One candidate at a time, the mean nearest-neighbour distance of 12 crystals of space group R-3m is calculated with SevenNet-l3i5 in SevenNet until one lies within 0.0300 Å of 2.8483 Å. Each candidate's mean atomic mass, known beforehand, appears in the table below.

| candidate | mean atomic mass (u) |
|---|---|
| Ca4ZnO5 | 30.6 |
| MgGa3Ni4 | 58.5 |
| In3Cu | 102.0 |
| La2YH6F3 | 35.8 |
| NaCrSe2 | 58.2 |
| AgBiS2 | 95.2 |
| Rh3Pb2S2 | 112.5 |
| Mg2Sc3AlO8 | 24.2 |
| SrAg4Sb2 | 108.9 |
| NaInS2 | 50.5 |
| AuPd | 151.7 |
| Ta4CrC5 | 83.6 |

Earlier results for crystals of space group R-3m show that those with a higher mean atomic mass mostly have a larger mean nearest-neighbour distance, and this guides the choice.

For La2YH6F3, the first candidate, the mean nearest-neighbour distance comes out as 2.2529 Å. With the result too low, SrAg4Sb2 is chosen for its higher mean atomic mass of 108.9 u. It yields 2.9186 Å. According to a straight line through the last two points, a mean atomic mass of about 101.2 u should meet the target. The closest remaining choice, In3Cu at 102.0 u, gives 2.8657 Å. This crystal is the one the search was looking for, found after three runs.